Which of 15 crystals of space group Cm that contain nitrogen has a band gap of 1.350 eV, within 0.100 eV? We calculate the band gap with r2SCAN in the unnamed plane-wave code, one candidate at a time. Structure relaxation precedes these calculations and uses PBE.

The mean atomic mass of each candidate, known beforehand, appears below.

```
candidate	mean atomic mass (u)
Ti4SN4O	30
Al2Ga3In3N8	45
HfTa4NbN6	90
AlGaIn3As3N2	69
W2MoN3	84
YScGa2N4	41
GaIn3N4	59
AlGa2In3N6	50
TiNb5C3N3	49
Ga3InN4	48
AlWMo2N4	57
AlGaInN3	42
Al2GaN3	28
Sc2Al3BN6	22
ScAlN2	25
```

For crystals of space group Cm that contain nitrogen, earlier results link a higher mean atomic mass to a smaller band gap in most cases. The search uses this to pick candidates.

For Sc2Al3BN6, the first candidate, the calculation gives 2.989 eV. That is too high, so the next candidate has a higher mean atomic mass: Ga3InN4, at 48 u. It gives 1.207 eV. By a straight line through the last two results, the target lies near a mean atomic mass of 46 u. Closest among those left is Al2Ga3In3N8 with 45 u, and it gives 1.115 eV. The rule of thumb fails for Al2Ga3In3N8, whose result lies further from the target. Other factors than the mean atomic mass matter too. Since the value is too low, we choose YScGa2N4, whose mean atomic mass is lower at 41 u. Its result is 1.709 eV. Since the value is too high, we choose AlGaInN3, whose mean atomic mass is higher at 42 u. Its result is 1.327 eV. The result matches the target of 1.350 eV within the tolerance. This is the crystal the search looks for.